**Finding the pressure that gives Al2O3 (R-3c) a chosen mean nearest-neighbour distance**

Using LDA in CP2K 2026.2, we search for the pressure at which the mean nearest-neighbour distance of Al2O3 (R-3c) comes to 1.810 Å, allowing a deviation of 0.002 Å. Our calculations admit no settings other than 0, 5, 10 and 15 GPa.

A first calculation at 0 GPa returns 1.844 Å. The value so far is too high. Since pressure usually brings the atoms closer together, the next run moves to 5 GPa, which gives 1.832 Å.

From a linear estimate through the last two points, the target lies at about 14.2 GPa. At 15 GPa, the closest available setting, the calculation gives 1.810 Å. With this value inside the tolerance, the search stops. It takes three runs in all.